## Finding the pressure that gives RuWCN (P-6m2) the lattice parameter c we want

We want to find the pressure at which RuWCN (P-6m2) has a lattice parameter c of 11.1094 Å, give or take 0.0050 Å. To get there, we run PBEsol in VASP 6.6.1. We can only run it at 0, 3, 6, 9 and 12 GPa, so those are the settings to pick from.

We start at 3 GPa and get 11.1748 Å. The value so far is too high, and we know that pressure usually shortens the lattice parameters. That points us to 6 GPa, which gives 11.1511 Å. A linear estimate based on the last two runs says about 11.3 GPa. The nearest setting we have is 12 GPa, giving 11.1063 Å. This is close enough to 11.1094 Å, within the tolerance, so the search is done after three runs.